Using GPAW with LDA, the workflow calculates the band gap of 9 crystals that contain oxygen one by one until it finds a value of 1.2 eV, within 0.1 eV. These calculations start from structures relaxed in a preceding step with PBE.

Already known for every candidate, the mean atomic mass is given in the following table.

```
candidate          mean atomic mass (u)
BaTi2PbO6 (R3m)                    53.6
BaSc2TiO6 (R32)                    37.1
HfSn3S4O4 (Cmmm)                   60.6
In2CdO4 (spinel)                   58.0
HfWO5 (Pmm2)                       63.2
Li2ZrMoO6 (R3)                     29.7
Ce2ZrO6 (P-3m1)                    51.9
Hf2SiSnO8 (Cmm2)                   52.6
Mg2AlGaIn2O8 (Pm)                  35.9
```

Since, among crystals that contain oxygen, the band gap has mostly been smaller where the mean atomic mass is higher, the workflow takes this into account when choosing the next candidate.

1. The search starts with BaTi2PbO6, and the calculation gives 2.6 eV.
2. With the last result too high, HfWO5 is chosen next for its higher mean atomic mass of 63.2 u. Its calculation gives 0.2 eV.
3. Drawing a straight line through the two most recent results places the target near a mean atomic mass of 59.2 u. The nearest remaining crystal is In2CdO4, at 58.0 u, which yields 0.8 eV.

With the results in hand, the search comes to an end without a crystal that fits. Both the guiding rule and the values so far indicate a mean atomic mass between 53.6 u and 58.0 u for the wanted crystal, but the untried candidates all fall outside that range. The best approach to 1.2 eV was In2CdO4's, at 0.8 eV.